Screening crystals of space group I4/mmm for a target mean nearest-neighbour distance

Using rev-vdW-DF2 in VASP, we calculate the mean nearest-neighbour distance of 11 crystals of space group I4/mmm one at a time until we find one at 2.856 Å, within 0.040 Å. The candidates and their known mean atomic mass are listed in the table.

| candidate | mean atomic mass (u) |
|---|---|
| Ca3Cu2Cl2O4 | 35 |
| PdBi2 | 175 |
| I | 127 |
| HgS | 116 |
| TaGa2Ni | 95 |
| TlNi2S2 | 77 |
| CrPb2N2 | 99 |
| HfH2 | 60 |
| CuPb2Cl2O2 | 83 |
| Ba2SnO4 | 65 |
| Nb3CN2 | 53 |

Among crystals of space group I4/mmm, a higher mean atomic mass has mostly gone together with a larger mean nearest-neighbour distance in earlier results. That trend helps decide which candidate to try next.

We started with Nb3CN2, which gives 2.183 Å. The result is below the target, which points to a crystal with a higher mean atomic mass. Next is HgS (116 u), giving 2.762 Å. From a linear estimate through the last two points, the target corresponds to a mean atomic mass near 126 u. The closest candidate left is I, at 127 u, which yields 3.223 Å. After three runs, we stop here without a suitable crystal. To meet the target of 2.856 Å, the mean atomic mass should lie between 116 u and 127 u, as both our results and the search rule indicate. No remaining candidate has mean atomic mass in that interval. The closest we came was HgS, with 2.762 Å.